Aim: find the biaxial strain in the (0001) plane at which NaLiNb2O6 (R3) has a density of 4.47 g/cm³ (tolerance 0.01 g/cm³). Method: PET-OMat-S, run in UPET 0.3.1. The available settings are -3.6, -2.4, -1.2 and 0 %. No runs are possible between or beyond them.

At 0 % the result is 4.32 g/cm³. As the value is too low and stretching a crystal usually lowers its density, the search moves to -2.4 %. This gives 4.47 g/cm³. Inside the tolerance, so search finished. Total: two runs.